Candidate by candidate, PBEsol+D3 calculations in PySCF 2.15.1 test 12 crystals of four elements for a band gap within 0.040 eV of 0.851 eV. A prior relaxation with PBE+D3(BJ) fixes the crystal structures used here.

The search can draw on the mean atomic mass, known for all candidates and listed below.

\begin{tabular}{lr}
\hline
candidate & mean atomic mass (u) \\
\hline
GeSn3SeS7 (P3m1) & 61.01 \\
Al2B4SbN5 (Amm2) & 24.08 \\
PrBiSe2Cl2 (P4mm) & 96.46 \\
BiSb3Te2Se4 (Pm) & 114.53 \\
Al2B4PN5 (Amm2) & 16.52 \\
PrBiS2Cl2 (P4mm) & 80.82 \\
AlB3PN3 (Pmm2) & 16.55 \\
Al3B3PN5 (P3m1) & 17.87 \\
BiSbTe2Se (Cm) & 132.98 \\
Ge2Sn2SeS7 (P3m1) & 57.17 \\
Ga4TeSeS2 (P3m1) & 68.70 \\
BiSb3Te3Se3 (Cm) & 119.40 \\
\hline
\end{tabular}

For crystals of four elements, earlier results link the two properties in opposite directions: where the mean atomic mass is higher, the band gap is mostly smaller. That pattern steers the search.

The first candidate is PrBiS2Cl2, and its band gap comes out at 0.000 eV. Since the value lies below the target, we choose Al2B4PN5 for its lower mean atomic mass, 16.52 u. Its result is 0.877 eV. The result meets the target of 0.851 eV, so this crystal is the answer.